This section finds the pressure at which the mean nearest-neighbour distance of YAlO3 (cubic perovskite) comes to 1.9784 Å, within 0.0020 Å, using calculations with MACE-MPA-0+D3(BJ) in MACE 0.3.16. Calculations are available only at 0, 5, 10 and 15 GPa.

Starting at 0 GPa, the result is 1.9952 Å.

So far the value is too high. It is known that pressure usually brings the atoms closer together, and this points to 5 GPa as the next setting. The calculation there gives 1.9797 Å.

The result is within the tolerance, and with that the search is complete after two runs.